## Finding the biaxial strain in the (0001) plane at which Al5Sb4As (R3m) reaches a target volume per atom

To answer at which biaxial strain in the (0001) plane the volume per atom of Al5Sb4As (R3m) reaches 27.226 Å³ within 0.080 Å³, runs with PBEsol in VASP are carried out. Only the settings -2, -1, 0, +1 and +2 % were available for the runs.

Starting at 0 %, the calculation gives 28.019 Å³. It is known that stretching a crystal usually gives it more volume. With the present value too high, the next run therefore uses −2 %, which yields 27.223 Å³. The tolerance is satisfied at this point, which concludes the search.